The question addressed here is at which pressure the band gap of NbPb2BiO6 (Pmm2) reaches 1.13 eV, within 0.02 eV. It is answered by r2SCAN+rVV10 calculations in VASP 6.6.1. Calculations can be carried out only at 0, 2, 4 and 6 GPa.

At 2 GPa, the first calculation yields 1.44 eV.

The first result lies above the target, but the direction in which to proceed cannot be inferred from one run. At 0 GPa, the value is 1.57 eV.

From a linear estimate based on the last two runs, the target lies at about 6.8 GPa. The next run is therefore made at 6 GPa, the nearest available setting, and gives 1.13 eV.

The result is within the tolerance, so the search is complete after three runs.

For reference, the runs described above are tabulated below in the sequence in which they were carried out.

```
pressure (GPa)	band gap (eV)
2	1.44
0	1.57
6	1.13
```